The aim is to find the strain along [11-20] under uniaxial stress at which the band gap of Na2TiWO6 (R3) reaches 2.143 eV, within 0.008 eV. This is determined by calculations with PBE in VASP. Runs can be performed at -1.5, -1, -0.5 and 0 %, and at no other setting.

The search starts at 0 %, with a result of 2.250 eV. The first run used the extreme setting at one end of the available range, and its value was already too high. Only settings on one side of it could therefore bring the value down, and the next run used −0.5 %, which gave 2.191 eV. From a straight line through the two latest runs, the target lies at about −0.91 %. The nearest setting available is −1 %. It gives 2.142 eV. This meets the target within the tolerance. In total, three runs were needed.

The following table summarizes every run described in the text, in the sequence in which it was performed.

| strain (%) | band gap (eV) |
|---|---|
| 0 | 2.250 |
| −0.5 | 2.191 |
| −1 | 2.142 |